Calculations in SevenNet with SevenNet-0 are used here. They should find the biaxial strain in the (001) plane at which HfW3Mo2N6 (C2/m) reaches a volume per atom of 10.034 Å³, within 0.030 Å³. We may pick from -3.6, -2.4, -1.2 and 0 %. No other setting can be run.

We start at 0 %. The result is 10.419 Å³. We know that stretching a crystal usually gives it more volume. The current value is too high. This points to -2.4 % as the next setting. The result is 10.033 Å³. It meets the tolerance. In total the search took two runs. Interpolating between the runs, the value would be exactly 10.034 Å³ near -2.39 %.